# Biaxial strain in the (0001) plane that gives MnZnSeS (P3m1) the wanted volume per atom

The goal is a volume per atom of 23.13 Å³ for MnZnSeS (P3m1), within 0.04 Å³. The setting varied is the biaxial strain in the (0001) plane. Calculations use MACE-MPA-0 in MACE 0.3.16. Calculations are restricted to the settings -1.6, -0.8, 0, +0.8 and +1.6 %.

At +0.8 %, the first run gives 23.34 Å³.

The value so far is too high. Since stretching a crystal usually gives it more volume, the next setting is taken from the side this points to. That setting is 0 %. It gives 23.12 Å³. This value lies within the tolerance. The search is complete after two runs.